To identify a crystal with a formation energy of −1.287 eV/atom (tolerance 0.020 eV/atom) among 10 crystals that contain aluminium, candidates were calculated sequentially with PBEsol in VASP. Values of volume per atom for each candidate, from earlier calculations, are listed below.

\begin{tabular}{lr}
\hline
candidate & volume per atom (Å³) \\
\hline
AlAgAu5Sn (R3m) & 17.577 \\
Al3In3As4P2 (Cm) & 24.511 \\
AlGa2Ag3S6 (P31m) & 18.187 \\
GaAl3N4 (Cc) & 10.687 \\
Al2In2Bi3P (Pmm2) & 31.319 \\
AlAuS2 (R3m) & 21.532 \\
ScAlGaIn3N6 (Cm) & 13.678 \\
AlGaIn2S6 (P1) & 23.759 \\
AlCdSbS4 (I-4) & 24.560 \\
Al4In2AsP5 (P3m1) & 22.422 \\
\hline
\end{tabular}

Earlier results for crystals that contain aluminium show that those with a larger volume per atom mostly have a higher formation energy. This guides the choice of candidates.

The first candidate is Al2In2Bi3P. Its formation energy comes out as 0.009 eV/atom. Since the value is above the target, GaAl3N4 is chosen next for its smaller volume per atom of 10.687 Å³. It yields −1.293 eV/atom. The result matches the target, which identifies this crystal as the one sought and ends the search.